At what biaxial strain in the (001) plane does the strain normal to the plane of FeCo2Pd (I4/mmm) reach -1.6 %, within 0.3 %? Calculations with PBEsol in SIESTA answer this. Runs are possible only at -2.4, -1.2, +1.2 and +2.4 %.

The first setting tried is -1.2 %. It yields 1.5 %. Current value: too high. Because a crystal that is stretched in a plane usually gets thinner across it, we move to +2.4 %. Result: -3.0 %. Assuming a straight line through the last two runs, the target falls at about +1.3 %. The nearest setting, +1.2 %, gives -1.4 %. Close enough to the target of -1.6 %. The search ends after three runs.